Among 13 films that contain beryllium, a crystal is sought whose electron affinity is 3.943 eV, within 0.100 eV. Each candidate is calculated in turn with PBEsol, using Quantum ESPRESSO. For each candidate, previous calculations provide the band gap, as shown below.

```
candidate          crystal structure                     film  band gap (eV)
Be3Te2Se(110)                      –  12 Å, Se at the surface          1.577
BeSiP2(11-20)                    R3m                    7.2 Å          0.446
Mg2Be4P3N(010)                    Cm                    3.5 Å          2.363
Be3HgSe2S2(11-20)                R3m                    9.1 Å          1.363
Be3Te2O(110)                       –   12 Å, O at the surface          0.644
ZnBe3Se2S2(11-20)                R3m                    3.6 Å          3.622
K2Be2AsP(11-20)                P-6m2                    3.8 Å          1.618
ZnBeTeS(010)                      Cm                    3.9 Å          3.016
Be3Si3SbP5(11-20)                  –  11 Å, Sb at the surface          0.204
BeO(11-20)                  wurtzite                    6.7 Å          5.838
NaBeAs(11-20)               P6_3/mmc                    3.8 Å          1.621
ZnBeGeSnP4(100)                  I-4                   13.5 Å          0.159
Be4CdSe5(100)                  I-4m2                    5.6 Å          0.779
```

Previous calculations on films that contain beryllium show a tendency for the electron affinity to be smaller when the band gap is larger, and this informs the selection. For the first candidate, Be3Si3SbP5(11-20), the electron affinity is found to be 4.750 eV. This is too high, so a crystal with a larger band gap is taken next: Be3HgSe2S2(11-20), whose band gap is 1.363 eV. It gives 3.938 eV. The target is met by Be3HgSe2S2(11-20), with a value of 3.938 eV.